# Finding the biaxial strain in the (100) plane at which NiB (Cmcm) reaches a target density

Using PET-OMAD-S in UPET 0.3.1, I look for the biaxial strain in the (100) plane at which NiB (Cmcm) reaches a density of 7.49 g/cm³, within 0.01 g/cm³. Available settings: -2.4, -1.6, -0.8 and 0 %. Calculations at other settings are not possible.

At 0 %, the result is 7.35 g/cm³. So far the result is too low. Because stretching a crystal usually lowers its density, the next run used −0.8 %. It gives 7.39 g/cm³. A linear estimate from the two latest runs gives about −2.80 %. The closest setting I can use is −2.4 %. It gives 7.49 g/cm³. This meets the target within the tolerance, which ends the search after three runs.